### Searching among crystals of space group P2 for a target Debye temperature

Which of 13 crystals of space group P2 has a Debye temperature of 378.4 K, within 8.0 K? To answer this, candidates are calculated one after another with SevenNet-l3i5 in SevenNet.

Earlier calculations provide the volume per atom of each candidate, as listed below.

| candidate | volume per atom (Å³) |
|---|---|
| HfSiGe2O8 | 9.73 |
| ZnCdW2O8 | 12.45 |
| Co2WTeO8 | 11.46 |
| LaYTaNbO8 | 13.39 |
| ZrHfCoNi3Si4 | 13.67 |
| LaYNb2O8 | 13.39 |
| TiTaNbSi6 | 14.57 |
| ScTa2AlO8 | 11.16 |
| HfSi2GeO8 | 10.56 |
| Li6SbAsO8 | 9.30 |
| Hf2GeSnO8 | 11.64 |
| SiGe2PbO8 | 10.23 |
| TiSiO4 | 16.95 |

The choice was guided by earlier results for crystals of space group P2, among which those with a larger volume per atom mostly have a lower Debye temperature.

The first candidate is HfSiGe2O8, and its Debye temperature comes out as 561.3 K. The value lies above the target. The next candidate, TiTaNbSi6, has a larger volume per atom of 14.57 Å³ and gives 461.2 K. Because this is too high, we move to a larger volume per atom and calculate TiSiO4, whose volume per atom is 16.95 Å³. This gives 370.8 K. This crystal is therefore the one the search was looking for.